Setting the band gap of Ga4As3P (Pm) by varying the pressure

Which pressure gives Ga4As3P (Pm) a band gap of 0.849 eV, within 0.005 eV? We address this with PBEsol+D3 calculations in GPAW 26.7.0. Calculations are available only at 0, 0.5, 1, 1.5 and 2 GPa.

The initial setting is 0 GPa. It yields 0.740 eV. Starting from the end of the range gives a value that falls short of the target. All remaining settings lie on one side. The next choice is 0.5 GPa, giving 0.774 eV.

A straight line through the last two runs reaches the target near 1.60 GPa. The nearest available setting is 1.5 GPa. It gives 0.825 eV. We draw a straight line through the last two results. It reaches the target at about 1.97 GPa. At 2 GPa, the nearest option, we obtain 0.846 eV. It matches 0.849 eV within the tolerance. The search ends after four runs.